The goal is to find, among 14 crystals of three elements, a crystal whose minimum optical phonon frequency is 74.4 cm⁻¹ to within 4.0 cm⁻¹. The minimum optical phonon frequency was computed with PET-OMat-S in UPET, candidate by candidate.

From earlier calculations we already know the bulk modulus of every candidate:

| candidate | structure | bulk modulus (GPa) |
|---|---|---|
| Si4Ge7Sn | Cm | 62 |
| Mn4Co3Ni | P4/mmm | 162 |
| V2FeRu | P4/mmm | 216 |
| ZrWTe8 | P422 | 25 |
| InCuO2 | R-3m | 118 |
| WGeC2 | P3m1 | 186 |
| HfNbO4 | Cmmm | 208 |
| Fe6CoPt | R-3m | 167 |
| Mn3Fe2Pt3 | P-4m2 | 97 |
| Ti2NiMo | P4/mmm | 157 |
| GaCo3N | Pm-3m | 187 |
| TiMnRh2 | Heusler | 169 |
| Al6Sb5P | Pmm2 | 52 |
| CaZrPt4 | F-43m | 167 |

Looking at earlier results for crystals of three elements, those with a higher bulk modulus tend to have a higher minimum optical phonon frequency. I used that to pick candidates.

The first calculation is for InCuO2. It gives 125.9 cm⁻¹. Too high. Moving to a lower bulk modulus, the next candidate is Al6Sb5P (52 GPa), which gives 48.7 cm⁻¹. Going by a straight line through the last two results, the target sits at roughly 74 GPa in bulk modulus. Next is Si4Ge7Sn (62 GPa), the closest match left, at 56.0 cm⁻¹. That's below the target. Next is Mn3Fe2Pt3, whose bulk modulus is higher at 97 GPa, and it gives 74.0 cm⁻¹. This crystal fits 74.4 cm⁻¹, which means the search is over after four runs.